### A search among crystals that contain nitrogen for a prescribed band gap

Which of 10 crystals that contain nitrogen has a band gap of 4.686 eV, within 0.100 eV? The candidates are calculated one by one with r2SCAN in GPAW 26.7.0. The crystal structures used here had previously been relaxed with PBE. For all candidates, the mean atomic mass is available beforehand. The values are as follows.

<table>
<tr><th>candidate</th><th>mean atomic mass (u)</th></tr>
<tr><td>Ta2N (CdI2 type)</td><td>125.3</td></tr>
<tr><td>YScN2 (P4/mmm)</td><td>40.5</td></tr>
<tr><td>Ga2PN (R3m)</td><td>46.1</td></tr>
<tr><td>Si3N4 (I-43d)</td><td>20.0</td></tr>
<tr><td>ZrTiN2 (P4/mmm)</td><td>41.8</td></tr>
<tr><td>In4AsN3 (Pmm2)</td><td>72.0</td></tr>
<tr><td>TiSi2GeN4O2 (P1)</td><td>26.5</td></tr>
<tr><td>Ge2SiN4 (R3m)</td><td>32.8</td></tr>
<tr><td>AlGa2N3 (Cc)</td><td>34.7</td></tr>
<tr><td>ScCu2IN2 (I-4m2)</td><td>54.5</td></tr>
</table>

In earlier results for crystals that contain nitrogen, the mean atomic mass and the band gap mostly move in opposite directions: a higher mean atomic mass goes with a smaller band gap. This is used to select candidates.

The first crystal calculated is Ge2SiN4, with the result 2.339 eV.

With the value too low, Si3N4 is chosen next for its lower mean atomic mass of 20.0 u. Its result is 4.699 eV.

The result matches the target of 4.686 eV, so this is the crystal that was looked for.